Controlling the mean nearest-neighbour distance of BaMnSb2 (I4/mmm) by biaxial strain in the (100) plane

Calculations with PBEsol in VASP 6.6.1 serve to find the biaxial strain in the (100) plane that brings the mean nearest-neighbour distance of BaMnSb2 (I4/mmm) to 3.0009 Å, to within 0.0020 Å. Calculations are available only at -2.4, -1.2, 0, +1.2 and +2.4 %, so the answer must be chosen from these settings.

At 0 %, the starting point, the result is 2.9961 Å.

Because stretching a crystal usually moves its atoms apart, a value that is too low calls for a move to +2.4 %. That setting gives 3.0047 Å.

The last two points, joined by a straight line, meet the target at roughly +1.3 %. The closest available setting is +1.2 %, with a result of 3.0005 Å.

The target of 3.0009 Å is thereby reached within the tolerance, after three runs in total.

For reference, the runs described above are listed below in the order of execution.

| strain (%) | mean nearest-neighbour distance (Å) |
|---|---|
| 0 | 2.9961 |
| 2.4 | 3.0047 |
| 1.2 | 3.0005 |